**Finding the strain along [010] under uniaxial stress that gives RhTe2 (Pnnm) a chosen mean nearest-neighbour distance**

At which strain along [010] under uniaxial stress does the mean nearest-neighbour distance of RhTe2 (Pnnm) reach 2.635 Å, within 0.001 Å? We answer this with PBEsol calculations in VASP 6.6.1. The calculations cover only the settings -0.5, 0, +0.5 and +1 %.

We start the search at +0.5 %, which gives 2.645 Å.

So far the value is too high. Given that stretching a crystal usually moves its atoms apart, the search turns to 0 %, where the calculation yields 2.640 Å.

The last two runs, joined by a straight line, point to roughly -0.50 %. We choose -0.5 %, the nearest available setting, and find 2.635 Å.

Here the result reaches the target of 2.635 Å within the tolerance, and the search ends.